### Elastic constant C33 among crystals that contain antimony

For 16 crystals that contain antimony, the elastic constant C33 is calculated successively with PBEsol in VASP until one is found with a value of 245 GPa, within 3 GPa. The table below lists the volume per atom of every candidate, taken from earlier calculations.

| candidate | structure | volume per atom (Å³) |
|---|---|---|
| Al2GaIn2Sb5 | R3m | 31.256 |
| Al4GaSb2As3 | R3m | 25.377 |
| B4Sb2AsP | I-42m | 15.089 |
| AlIn2Sb2As | P3m1 | 30.596 |
| InBSb2 | P-4m2 | 25.405 |
| AlIn2Sb3 | I-4m2 | 32.755 |
| LiBeSb | P4/nmm | 17.574 |
| Sr2NiCuSb2 | P-6m2 | 24.994 |
| In3Sb2P | P3m1 | 31.434 |
| Li4CuAuSb2 | R3m | 16.246 |
| BaMg2Sb2 | P-3m1 | 31.646 |
| Sr6SbPN2 | P4/mmm | 26.195 |
| AlIn2SbP2 | P3m1 | 26.392 |
| AlIn4Sb5 | I-4m2 | 33.545 |
| LiSbS2 | R-3m | 19.748 |
| CuSbS2 | P3m1 | 19.994 |

For crystals that contain antimony, the elastic constant C33 has been found in most cases to decrease as the volume per atom increases, which informs the selection of the next candidate. For BaMg2Sb2, the first candidate, the elastic constant C33 is found to be 68 GPa. Because this value is below the target, the next calculation concerns B4Sb2AsP, whose volume per atom is smaller, at 15.089 Å³. It returns 244 GPa. Accordingly, this is the crystal sought, and no further candidates need to be examined.